The task is to find the strain along [001] under uniaxial stress that brings the mean nearest-neighbour distance of Ca3Cu2Cl2O4 (I4/mmm) to 2.2155 Å, within 0.0004 Å. Calculations with PBEsol in the unnamed code answer it. At present the workflow accepts just the settings -2.4, -1.2, 0, +1.2 and +2.4 %.

At 0 %, the first calculation yields 2.2209 Å. The current value is too high, and stretching a crystal usually moves its atoms apart. The next run therefore uses -2.4 % and returns 2.2156 Å. The value is close enough to 2.2155 Å, so no further runs follow.